Calculations with PBEsol in the unnamed code determine at which biaxial strain in the (110) plane the density of Ni3Pt (Cu3Au type) reaches 13.50 g/cm³, to within 0.03 g/cm³. Calculations are available only at -2, -1, 0, +1 and +2 %.

Starting at 0 %, the value is 13.20 g/cm³. The current value is too low, and stretching a crystal usually lowers its density. This points to −1 % as the next setting. It gives 13.36 g/cm³. A straight line through the two latest results meets the target near −1.9 %, so the next run uses −2 % and gives 13.51 g/cm³. That result meets the target of 13.50 g/cm³ within the tolerance. The search stops after three runs.